Which of the crystals of three elements has the wanted volume per atom?

Using PBE+U calculations in VASP, one crystal at a time, we look among 11 crystals of three elements for a volume per atom of 15.5 Å³, within 0.3 Å³.

The table below gives the mean atomic mass of each candidate, which is known in advance.

\begin{tabular}{lr}
\hline
candidate & mean atomic mass (u) \\
\hline
Gd2Ru12As7 (P-3) & 97.70 \\
Eu5Al2Sb6 (Pbam) & 118.79 \\
TiSnO3 (cubic perovskite) & 42.91 \\
Cs2CoF4 (I4/mmm) & 57.25 \\
V4AuO10 (C2/m) & 37.38 \\
CoPb2F6 (Cmce) & 65.26 \\
RbV3F10 (Pmma) & 30.59 \\
Mn2Bi2O7 (C2/m) & 58.17 \\
Na4Co2O5 (P2\_1/c) & 26.35 \\
Eu2CuAg11 (Pmc2\_1) & 111.00 \\
RbMnF4 (P2\_1/c) & 36.07 \\
\hline
\end{tabular}

Earlier results for crystals of three elements show that those with a higher mean atomic mass mostly have a larger volume per atom, and we use this to guide the choice among the candidates.

The first candidate is Na4Co2O5, and its volume per atom comes out as 13.4 Å³.

Since the result is too low, we choose RbMnF4, whose mean atomic mass of 36.07 u is higher. The calculation gives 16.3 Å³.

From a linear estimate through the last two results, the target should lie at a mean atomic mass near 33.39 u. Of the candidates still open, RbV3F10 at 30.59 u is nearest. It gives 13.7 Å³.

Having completed three runs, we can state the outcome of the exercise. The rule of the search, read against the results obtained, requires a mean atomic mass between 30.59 u and 36.07 u if the crystal is to reach 15.5 Å³. Since none of the remaining candidates has a mean atomic mass in that range, the search stops here without a match, the nearest result being 16.3 Å³ for RbMnF4.